Finding the biaxial strain in the (11-20) plane at which Al3P2N (P3m1) reaches a target strain normal to the plane

The strain normal to the plane of Al3P2N (P3m1) depends on the biaxial strain in the (11-20) plane. Using r2SCAN in GPAW, we search for the setting that brings it to 0.66 %, within 0.10 %. The setup permits calculations at -1.6, -0.8, +0.8 and +1.6 %, and no other values can be chosen.

The first run, at +0.8 %, gives -0.58 %. Because the current value is too low and a crystal that is stretched in a plane usually gets thinner across it, the setting is moved accordingly. The run at -0.8 % gives 0.60 %. The result falls within the tolerance, and the search stops after two runs.